Our question is which of 8 crystals of space group Imm2 has a density of 4.794 g/cm³, allowing a tolerance of 0.200 g/cm³. We calculate the density with r2SCAN in GPAW 26.7.0, one candidate after another.

Before calculating anything, we collect the known mean atomic mass of every candidate in a table.

```
candidate   mean atomic mass (u)
Hf2Nb3C2N3                    70
Al2GaAs3                      58
MgZn2Hg2S5                    72
ZrSnPb2O6                     72
Cu2SiTe3                      90
AlIn2Sb2As                    96
SiGe5                         65
Sn2SeS3                       69
```

To choose among the candidates, we rely on earlier results for crystals of space group Imm2. In those, a higher mean atomic mass has mostly been accompanied by a higher density.

To get started, we calculate MgZn2Hg2S5 and obtain 5.272 g/cm³. Since the result is too high, the next candidate should have a lower mean atomic mass. Hf2Nb3C2N3, at 70 u, gives 10.264 g/cm³. Contrary to the rule, Hf2Nb3C2N3 takes us further from the target. Clearly the mean atomic mass alone does not decide the outcome, so we carry on. To bring the value down toward the target, we pick a crystal with a lower mean atomic mass, namely Al2GaAs3 with 58 u. It yields 4.205 g/cm³. To bring the value up toward the target, we pick a crystal with a higher mean atomic mass, namely SiGe5 with 65 u. It yields 4.836 g/cm³. Since this result falls within the tolerance, we have found the crystal that matches 4.794 g/cm³, after four runs.